The question is at which biaxial strain in the (001) plane the density of ZrHfO4 (Pc) comes to 8.242 g/cm³, within 0.010 g/cm³. The runs use PBEsol in VASP 6.6.1. Only the settings -1, -0.5, 0, +0.5 and +1 % can be computed.

At 0 %, the first run gives 8.351 g/cm³. The value is too high. We know that stretching a crystal usually lowers its density. So we move to +1 %. The result is 8.244 g/cm³. The target 8.242 g/cm³ is met within the tolerance. The search ends here.